Target: a maximum zone-centre vibration frequency of 430.8 cm⁻¹ for AlSb (zinc blende), to within 5.0 cm⁻¹, by varying the share of Sb replaced by P. Calculations were done with PBEsol in VASP 6.6.1. Only 0, 25, 50, 75 and 100 % can be used as settings for the runs.

We started at 75 %, which gives 403.6 cm⁻¹. The value is below the target. With only one point the direction is unclear, so a second run at 25 % was made, giving 362.6 cm⁻¹.

Wrong direction: the other side, at 100 %, yields 434.0 cm⁻¹. Close enough to 430.8 cm⁻¹, so the search is complete. An interpolation puts exactly 430.8 cm⁻¹ at about 97.4 %.